The question here is at which thickness of a film with (001) faces the mean nearest-neighbour distance of NiSi (Pnma) reaches 2.2628 Å, within 0.0010 Å. We'll answer it with PET-OMat-S calculations in UPET. Keep in mind that the choices are 5.6, 8.4, 11.2 and 14 Å. We can't do a run at any other setting.

The first run, at 8.4 Å, gives 2.2787 Å.

The value is above the target, but one run doesn't tell us which way to move. At 5.6 Å we get 2.2621 Å.

This result meets the target within the tolerance, and with two runs made, we're finished.